Finding the biaxial strain in the (0001) plane that gives WMoSe2S2 (P-6m2) the volume per atom we want

We run CP2K 2026.2 with rev-vdW-DF2 on WMoSe2S2 (P-6m2) and change the biaxial strain in the (0001) plane until the volume per atom lands on 19.99 Å³, within 0.09 Å³. We can only run calculations at -3, -1.5, 0, +1.5 and +3 %, so those are the settings we have to work with.

We start at 0 % and get 19.48 Å³. Right now we are too low. Here the physics helps: stretching a crystal usually gives it more volume. That points us to +1.5 %, which gives 19.94 Å³. Close enough: the result sits within the tolerance, so the search ends here.